Which of 14 crystals of space group P4/mmm has a density of 6.098 g/cm³, within 0.400 g/cm³? We calculate the density with PBE in VASP 6.6.1, one candidate at a time.

We already have the mean atomic mass for each crystal, as follows.

\begin{tabular}{lr}
\hline
candidate & mean atomic mass (u) \\
\hline
InSe3 & 87.9 \\
SrTa & 134.3 \\
EuSiF & 66.3 \\
Ga2PdS2 & 62.0 \\
Ge3SnTe4 & 105.9 \\
S & 32.1 \\
Hg2O & 139.1 \\
PdGe & 89.5 \\
Be3CdSe4 & 56.9 \\
TiSnS4 & 49.1 \\
Lu5Ta3 & 177.2 \\
MnHg & 127.8 \\
Sr2SeO & 67.6 \\
Ir & 192.2 \\
\hline
\end{tabular}

Among crystals of space group P4/mmm, a higher mean atomic mass has mostly gone with a higher density in earlier results. This guides which candidate to try next.

Hg2O is the first candidate. Its result is 8.619 g/cm³. The result is too high. Going to a lower mean atomic mass leads us to Ge3SnTe4 (mean atomic mass 105.9 u), with a result of 6.134 g/cm³. This crystal therefore meets the target of 6.098 g/cm³, and the search is complete.